So for Hf3MoN2 (Amm2), we're looking for the strain along [001] under uniaxial stress where the volume per atom comes out at 14.794 Å³, within 0.010 Å³. The runs are PBE, done in VASP. Runs are possible at 0, +1.2, +2.4 and +3.6 %. That's the full list.

At 0 %, the result is 14.604 Å³. That's our starting point. Right now we are too low. Here is the physics: stretching a crystal usually gives it more volume. That points to +1.2 %. The result is 14.696 Å³. Put a straight line through those two points. The target sits at roughly +2.5 %. We run +2.4 %, the nearest setting, and get 14.788 Å³. This one is within the tolerance. So we are finished. It took three runs.